Among 13 crystals of space group R3, we search for one with a band gap of 2.535 eV within 0.100 eV. Candidates are computed one by one using PBEsol in SIESTA 5.4.2. Before the present calculations, each structure was relaxed with PBE. Known values of mean atomic mass for all candidates are given in the following table.

```
candidate       mean atomic mass (u)
HfZnCdGeO6                      52.5
AlGa4In3O12                     42.1
MgZnGe2O6                       33.1
La5YO9                          61.8
Mg2Zn2Ge3SnO12                  35.4
AlInO3                          38.0
TaNbAg2O6                       58.6
Al3In3WO12                      42.2
Li2NbSbO6                       32.5
MgCdSn2O6                       47.0
YScAl2O6                        28.4
Li7TaO6                         23.3
NaLi3Nb2Sb2O12                  33.3
```

The choice of candidates relies on a trend from earlier results for crystals of space group R3: a higher mean atomic mass mostly goes with a smaller band gap. Starting with NaLi3Nb2Sb2O12 yields 2.360 eV. A lower mean atomic mass is needed, and Li2NbSbO6 (32.5 u) is calculated next, returning 2.462 eV. With a result of 2.462 eV, Li2NbSbO6 reaches the target of 2.535 eV in two runs.